Which of these 14 crystals of space group P2_1 has a volume per atom of 19.6 Å³, within 0.5 Å³? To find out, I calculate the volume per atom for one candidate at a time with LDA in CP2K 2026.2.

Below, each candidate is listed with its mean atomic mass, which was known beforehand.

```
candidate  mean atomic mass (u)
SiGeN2O                      29
SbP                          76
CoNiSi2                      43
SiGe5                        65
Co2SiGe                      55
Ge5Sn                        80
Zn2SiGeN4                    36
AlGaInN3                     42
ScGaInN3                     45
Ge5Pb                        95
MnGaFeAs                     64
Si3GeC2                      30
Mg2SiGeN4                    26
ScAlInN3                     38
```

For crystals of space group P2_1, earlier results suggest that the mean atomic mass and the volume per atom mostly rise together: a higher mean atomic mass tends to mean a larger volume per atom. I chose the candidates with this in mind.

The first candidate was MnGaFeAs, with a volume per atom of 12.3 Å³. The value is too low, so the next choice was Ge5Pb, whose mean atomic mass is higher at 95 u. It came out at 21.8 Å³. Drawing a straight line through the last two results, the target should lie near a mean atomic mass of 88 u. The closest remaining candidate is Ge5Sn (80 u), which gave 21.3 Å³. The value is too high, so the next choice was SbP, whose mean atomic mass is lower at 76 u. It came out at 23.3 Å³. The result for SbP did not follow the rule of thumb and moved away from the target. The mean atomic mass is clearly not the only thing that matters, so I kept going. Since the result is above the target, I moved to a lower mean atomic mass and took SiGe5 (65 u), which gave 19.4 Å³. With 19.4 Å³, SiGe5 meets the target of 19.6 Å³. In all, this took five runs.